**Target maximum zone-centre phonon frequency without LO shift: a search through crystals of space group Pm**

Which of 12 crystals of space group Pm reaches a maximum zone-centre phonon frequency without LO shift of 643.1 cm⁻¹? A deviation of up to 20.0 cm⁻¹ is accepted. The candidates are calculated one after the other, using PBEsol in VASP 6.6.1. Earlier calculations give the bulk modulus for every candidate. The table lists them.

```json
[
  {"candidate": "ZnCd3Se4", "bulk modulus (GPa)": 54.48},
  {"candidate": "YGaIn2N4", "bulk modulus (GPa)": 136.21},
  {"candidate": "Bi3Sb", "bulk modulus (GPa)": 39.92},
  {"candidate": "Al4Sb2AsP", "bulk modulus (GPa)": 64.34},
  {"candidate": "Al2In2SbP3", "bulk modulus (GPa)": 64.26},
  {"candidate": "GeSnS2", "bulk modulus (GPa)": 45.22},
  {"candidate": "MgZnCd2Te4", "bulk modulus (GPa)": 41.81},
  {"candidate": "Al8SbAs7", "bulk modulus (GPa)": 69.23},
  {"candidate": "GaAl3N4", "bulk modulus (GPa)": 199.21},
  {"candidate": "Al2Ga2Sb3P", "bulk modulus (GPa)": 57.27},
  {"candidate": "Al8As5P3", "bulk modulus (GPa)": 77.51},
  {"candidate": "Si3Ge2SnN8", "bulk modulus (GPa)": 155.10}
]
```

Earlier results cover crystals of space group Pm. Within this group, the maximum zone-centre phonon frequency without LO shift is mostly higher when the bulk modulus is higher. This trend guides the next choice.

First, MgZnCd2Te4 is tried. Its maximum zone-centre phonon frequency without LO shift is 259.3 cm⁻¹. Since the value is too low, YGaIn2N4 follows. Its bulk modulus of 136.21 GPa is higher. The calculation gives 630.4 cm⁻¹. This is the crystal looked for. The search concludes.